# Control of the pressure to set the lattice parameter a of HfSn2Pb3O9 (P4/mmm)

The target is a lattice parameter a of 4.125 Å ± 0.004 Å for HfSn2Pb3O9 (P4/mmm). The pressure is varied and each setting is evaluated with PBE in SIESTA 5.4.2. Calculations are available only at the following settings: 0, 2.5, 5 and 10 GPa.

An initial run at 0 GPa gives 4.169 Å. The result so far is too high. Given that pressure usually shortens the lattice parameters, 2.5 GPa is chosen next and yields 4.146 Å.

Taking the last two results as linear gives about 4.8 GPa for the target. The nearest available setting is 5 GPa, with 4.125 Å. This meets the target of 4.125 Å within tolerance, and the search stops.